## Screening of sheets that contain tungsten for a target density of states near the Fermi level

A density of states near the Fermi level of 0.84 states/eV per atom, to within 0.02 states/eV per atom, is sought among 10 sheets that contain tungsten. One candidate at a time is calculated with PBEsol in Quantum ESPRESSO. The table below lists the candidates together with their mean nearest-neighbour distance, as obtained in earlier calculations.

| candidate | mean nearest-neighbour distance (Å) |
|---|---|
| TaWS4 | 2.4144 |
| WIN | 2.3051 |
| ZrWS4 | 2.4454 |
| W3Se4 | 2.5371 |
| WMoTe4 | 2.7144 |
| Pt2WO6 | 1.9996 |
| WTe2 | 2.7197 |
| Pt2WS6 | 2.3842 |
| PtWTe2Se2 | 2.5369 |
| ReWSe4 | 2.5081 |

In earlier results for sheets that contain tungsten, the mean nearest-neighbour distance and the density of states near the Fermi level mostly change in opposite directions: a larger mean nearest-neighbour distance is accompanied by a lower density of states near the Fermi level. The choice of candidates follows this trend.

Starting with TaWS4, the result is 0.41 states/eV per atom. As the value lies below the target, Pt2WO6 is selected, having a smaller mean nearest-neighbour distance of 1.9996 Å. It gives 0.83 states/eV per atom. This crystal is accordingly taken as the one that was looked for, and no further crystals are examined.